Problem: for Al3GaO6 (R-3), which biaxial strain in the (0001) plane brings the volume per atom to 9.28 Å³ within 0.03 Å³? Each trial is a MACE-MPA-0+D3(BJ) calculation in MACE. Only the settings -1, 0, +1 and +2 % can be used for runs.

The first run, at 0 %, gives 9.34 Å³.

With the value too high and given that stretching a crystal usually gives it more volume, the search moves to −1 %. Result: 9.19 Å³. Result: no setting found. The neighbours −1 % and 0 % bracket 9.28 Å³, both outside the tolerance, and 0 % comes closer, at 9.34 Å³. Interpolating linearly, 9.28 Å³ would be reached at about −0.4 %.